Using PBE+U in VASP 6.6.1, we calculate the volume per atom of 9 crystals that contain phosphorus one at a time until one reaches 13.65 Å³, within 0.30 Å³. The table below lists the mean atomic mass of each candidate, which is already known.

| candidate | structure | mean atomic mass (u) |
|---|---|---|
| Gd2NiP2 | P6_3/mmc | 87 |
| RbNiPO4 | Pna2_1 | 34 |
| MnCo2P2O8 | P2_1/c | 28 |
| Na4CoP2O8 | P-1 | 23 |
| Sr2FeP2O8 | C2/m | 32 |
| VPbP2O8 | C2/c | 37 |
| Gd3Al2Sb3P6 | I-43m | 77 |
| GdMnP | P-62m | 81 |
| Eu2Mn3Cu9P7 | Pm | 60 |

Earlier results give a useful pointer here: among crystals that contain phosphorus, those with a higher mean atomic mass tend, in most cases, to have a larger volume per atom as well.

A first calculation on Gd2NiP2 yields 19.83 Å³. As the value is too high, the next candidate should have a lower mean atomic mass. For Eu2Mn3Cu9P7, with 60 u, the calculation gives 14.56 Å³. Being above the target, this result leads us to VPbP2O8, which has a lower mean atomic mass of 37 u. The calculation returns 13.63 Å³. That crystal meets the target within the tolerance, so the search concludes here, having taken three runs.